We search 11 crystals that contain iodine for a Fermi velocity of 2.3 ×10⁵ m/s, allowing 0.1 ×10⁵ m/s. The candidates are calculated one after another with PBE, using Quantum ESPRESSO. For all candidates, the mean atomic mass is known in advance:

| candidate | mean atomic mass (u) |
|---|---|
| NiAgAsI (R3m) | 92.10 |
| Ni2PI (Cm) | 68.81 |
| Ni2AsI (P-6m2) | 79.80 |
| Cu2IN (P-4m2) | 67.00 |
| MgCuPI (Pmm2) | 61.43 |
| Cd2SbI (R-3m) | 118.37 |
| Cd2AsI (R-3m) | 106.66 |
| MgCuPI (P4/mmm) | 61.43 |
| Ti2IN (P-6m2) | 59.16 |
| CaNiPI (R3m) | 64.16 |
| PdPtSbI (P3m1) | 137.54 |

In crystals that contain iodine, as earlier results show, the Fermi velocity is mostly higher where the mean atomic mass is higher. This points to which candidate to take.

First, PdPtSbI is calculated. The result is 5.2 ×10⁵ m/s.

To bring the value down, we pick a crystal whose mean atomic mass is lower: NiAgAsI, at 92.10 u. The result is 3.7 ×10⁵ m/s.

The value exceeds the target, which points to a crystal with a lower mean atomic mass. Cu2IN has 67.00 u, and its calculation gives 3.0 ×10⁵ m/s.

Since the value is too high, we choose Ti2IN, whose mean atomic mass is lower, at 59.16 u. Its result is 2.2 ×10⁵ m/s.

This is the crystal we were looking for, so the search ends here.